For Al3GaSb4 (P-43m), the biaxial strain in the (001) plane is adjusted until the strain normal to the plane comes to −1.99 %, within 0.20 %. The strain normal to the plane is calculated with PET-OMAD-S in UPET. Runs are available only at -2, -1, +1 and +2 %.

The first setting is +1 %. It gives −0.93 %. The last result was too high. The next setting was chosen on the side indicated by a known effect. That effect is that a crystal that is stretched in a plane usually gets thinner across it. With +2 %, the value is −1.92 %. This is within the tolerance of the target, so the search stops.